The question addressed was which of 13 crystals that contain nitrogen would have a longitudinal speed of sound of 6.4 km/s with a tolerance of 0.1 km/s. Calculations with PBE in Quantum ESPRESSO were performed on one candidate at a time. The following table gives the mean atomic mass of each candidate, which was known before the search began.

```
candidate    structure  mean atomic mass (u)
Sr6BiPN2         Fm-3m                    79
Y4PN3            Pm-3m                    54
GaInN2           P-4m2                    53
InN        zinc blende                    64
Li2SnN2          P-3m1                    32
TaNbN2           P-6m2                    75
HfTiN2          P4/mmm                    64
ScAlInN3          P3m1                    38
Ga3AlN4          Pm-3m                    37
AlGaIn2N4           Pm                    48
YSc2InN4        I4/mmm                    44
ScInN2          P4/nmm                    47
Si3N4            Fd-3m                    20
```

Earlier work on crystals that contain nitrogen had shown a general tendency for a higher mean atomic mass to accompany a lower longitudinal speed of sound, and the search followed this tendency.

Starting with Li2SnN2, the calculation gave 6.6 km/s. As the value exceeded the target, the next candidate was Ga3AlN4, whose mean atomic mass was higher at 37 u. The result was 8.1 km/s. Against the expected tendency, Ga3AlN4 gave a value further from the target, so the mean atomic mass could not account for everything. To lower the result, a candidate with a higher mean atomic mass was selected, namely GaInN2 (53 u). It gave 6.2 km/s. As the value fell short of the target, the next candidate was AlGaIn2N4, whose mean atomic mass was lower at 48 u. The result was 6.4 km/s. The value agreed with the target of 6.4 km/s, so this crystal was taken as the one sought.